# Search over biaxial strain in the (0001) plane for a target band gap of Cs2O (R-3m)

Task: find the biaxial strain in the (0001) plane at which Cs2O (R-3m) has a band gap of 0.981 eV ± 0.003 eV, using PBEsol in ABINIT 10.8.3. You can run the calculation at -2.25, -1.5, -0.75 and 0 %, but at no other setting.

A first calculation at 0 % yields 0.938 eV. The first run used an end setting of the range and its result was too low, so only settings on one side remain. The next is -1.5 %, which gives 0.988 eV. The results at -1.5 % and 0 % lie on either side of the target. The intermediate setting -0.75 % gives 0.972 eV. The search ends without a match. -1.5 % and -0.75 % are adjacent settings whose results bracket 0.981 eV, but neither is within the tolerance. Closest: -1.5 %, giving 0.988 eV. A straight line between the two reaches the target near -1.17 %.

The following table gives every run described above, listed in the order of execution.

| strain (%) | band gap (eV) |
|---|---|
| 0 | 0.938 |
| -1.5 | 0.988 |
| -0.75 | 0.972 |